## The band gap of AlGaO3 (R3m) as a function of biaxial strain in the (0001) plane

At what biaxial strain in the (0001) plane does AlGaO3 (R3m) attain a band gap of 2.297 eV, to within 0.020 eV? Calculations with PBEsol+D3 in GPAW 26.7.0 are used to answer this. Prior to these calculations, all structures were relaxed with rev-vdW-DF2. Calculations are available only at the following settings: 0, +0.5, +1 and +1.5 %.

The search begins at 0 %, where the result is 1.915 eV.

The initial calculation was made at an extreme setting and produced a value below the target. This leaves only settings on one side, and the search proceeds to +1 %, for which the result is 2.040 eV.

The last step brought the value closer but fell short, so the setting is advanced to +1.5 %. The result is 2.302 eV.

This value satisfies the tolerance, and the search therefore ends.